At which strain along [001] under uniaxial stress does the minimum direct gap of GaInN2 (P-4m2) reach 0.783 eV, within 0.010 eV? We answer this with G0W0@PBE calculations in VASP. Structures were relaxed beforehand with PBEsol. Calculations are available only at 0, +1.5, +3 and +4.5 %.

At 0 %, the result is 0.896 eV. The first run, at an extreme setting, gave a value too high, so only settings on one side remain. +3 % is next and gives 0.782 eV. This is within tolerance, and the search ends.